The change in volume per atom across antimony-doped crystals: locating a target value

The target is a change in volume per atom of 4.14 % ± 0.20 %. Among 12 antimony-doped crystals, candidates are calculated one by one using HSE06 (unnamed code).

Earlier calculations give the distance to the site's neighbours of each candidate:

| candidate | crystal structure | defect | mean distance to neighbours (Å) |
|---|---|---|---|
| Sc2BiP | P6_3/mmc | Sb-doped, cell of 32 atoms | 2.94 |
| Al4C3 | R-3m | Sb-doped, cell of 63 atoms | 2.44 |
| CoSn2 | I4/mcm | Sb-doped, cell of 24 atoms | 3.12 |
| GaN | wurtzite | Sb-doped, cell of 36 atoms | 2.25 |
| Hf5Ge3 | P6_3/mcm | Sb-doped, cell of 32 atoms | 2.98 |
| In2CuAsSe2 | I-4m2 | Sb-doped, cell of 30 atoms | 2.68 |
| Ti2Sn | P6_3/mmc | Sb-doped, cell of 36 atoms | 2.91 |
| Pd5SnP | P4/mmm | Sb-doped, cell of 28 atoms | 2.85 |
| Ba2Nb5O9 | P4/mmm | Sb-doped, cell of 32 atoms | 2.29 |
| ZnCu2SiS4 | Pmn2_1 | Sb-doped, cell of 32 atoms | 2.49 |
| Ga2S3 | P6_1 | Sb-doped, cell of 30 atoms | 2.60 |
| CdSe | zinc blende | Sb-doped, cell of 32 atoms | 2.80 |

Previous results for antimony-doped crystals establish a tendency for the change in volume per atom to be smaller where the distance to the site's neighbours is larger. The search makes use of this. The first calculation, for Sb-doped CdSe, yields 2.31 %. The result is too low. Next is a crystal with a smaller distance to the site's neighbours: Sb-doped ZnCu2SiS4, with 2.49 Å. It gives 3.31 %. The value falls short of the target. Sb-doped Ba2Nb5O9, whose distance to the site's neighbours is smaller at 2.29 Å, is calculated next. It gives 4.01 %. This crystal is therefore identified as the one sought, and no further candidates are examined.